For Ba2InSbSe5 (Cmc2_1), the biaxial strain in the (001) plane giving a band gap of 1.02 eV (within 0.02 eV) is determined by PBE+D3 calculations in SIESTA. Before the calculations, each structure was relaxed with LDA. Calculations are available only at -3, -1.5, 0, +1.5 and +3 %.

We start at 0 % and obtain 0.81 eV.

Too low, and the direction is not yet known. A probe at −3 % gives 1.01 eV. This lies within the tolerance, and the search is complete.